For YCd3 (Fm-3m), the pressure giving a mean nearest-neighbour distance of 3.003 Å, with a tolerance of 0.003 Å, was searched for. The calculations were carried out at the PBEsol level using VASP. Only the settings 0, 1, 2, 3 and 4 GPa can be used for the runs.

Initially, 0 GPa was used, and 3.052 Å was obtained. So far the result is too high. It is known that pressure usually brings the atoms closer together. Accordingly, 2 GPa is chosen as the next setting, and 3.025 Å is obtained. A linear estimate from the two most recent runs gives about 3.6 GPa. Since 4 GPa is the nearest available setting, it was used. The result was 3.001 Å. The target of 3.003 Å is thus met within the tolerance, and the search is ended after three runs.